Searching crystals of space group I4/mmm for a target basal-plane phonon-limited resistivity at 300 K

The target is a basal-plane phonon-limited resistivity at 300 K of 17 μΩ cm with a tolerance of 1 μΩ cm, among 11 crystals of space group I4/mmm. Calculations use PBEsol in the unnamed plane-wave code, one candidate at a time.

From earlier calculations, the candidates have the following Drude plasma energies:

| candidate | Drude plasma energy (eV) |
|---|---|
| CuPd2 | 6.2 |
| Al4Pt | 7.4 |
| Ta2AgRu | 5.8 |
| ZrH2 | 3.7 |
| LaCo2B2 | 3.9 |
| ZrCo2Si2 | 4.4 |
| CaRu2P2 | 4.2 |
| Nb2Mo3 | 7.3 |
| HfH2 | 4.0 |
| TiH2 | 3.2 |
| YNi2P2 | 4.2 |

Among crystals of space group I4/mmm, a higher Drude plasma energy has mostly gone with a lower basal-plane phonon-limited resistivity at 300 K in earlier results, and the search uses this.

1. The first candidate is TiH2, with a basal-plane phonon-limited resistivity at 300 K of 24 μΩ cm.
2. The last result is above the target, so ZrCo2Si2 follows, whose Drude plasma energy of 4.4 eV is higher. It yields 17 μΩ cm.

With this result, the crystal fits the target of 17 μΩ cm, and no further candidates are needed. The search took two runs.